This section searches 9 crystals that contain chlorine for a maximum zone-centre phonon frequency without LO shift of 214.9 cm⁻¹ within 5.0 cm⁻¹, calculating one candidate after another with PBEsol in GPAW. Known mean nearest-neighbour distance of the candidates (earlier calculations):

```
candidate,mean nearest-neighbour distance (Å)
Mg2BiCl (R3m),2.6502
Mg2PCl (R3m),2.4601
SrCdAsCl (Pmm2),2.8665
CuCl (wurtzite),2.2826
Cs2PtCl6 (Fm-3m),2.6098
Mg2AsCl (R3m),2.5307
CaClF (P4/nmm),2.5352
CsSnCl3 (cubic perovskite),2.9750
Cs2PbCl6 (Fm-3m),2.7903
```

Among crystals that contain chlorine, a larger mean nearest-neighbour distance has in earlier results mostly gone with a lower maximum zone-centre phonon frequency without LO shift. The choice of candidates follows this rule.

The first candidate is Cs2PtCl6, with a maximum zone-centre phonon frequency without LO shift of 332.4 cm⁻¹. Too high. Next: SrCdAsCl, with a larger mean nearest-neighbour distance (2.8665 Å). Result: 212.7 cm⁻¹. This is the crystal sought. The search is complete after two runs.